Which pressure gives the target change in volume per atom for GaBN2 (P-6m2)

The target was a change in volume per atom of -5.02 % for GaBN2 (P-6m2), with a tolerance of 0.40 %, and the setting to find was the pressure. All runs used PET-MAD-S 1.6+D3(BJ) in UPET. I was limited to runs at 1, 2, 3 and 4 GPa, so no intermediate settings were tried.

Starting at 4 GPa, I got -12.79 %. The result from the first run, made at an end setting, was too low. Because no setting existed past that end, the search could only continue in one direction, and 2 GPa gave -8.32 %. A linear estimate from the previous two points gave about 0.5 GPa. I ran the nearest available setting, 1 GPa, which gave -4.78 %. That was within the tolerance of the target, so the search stopped there.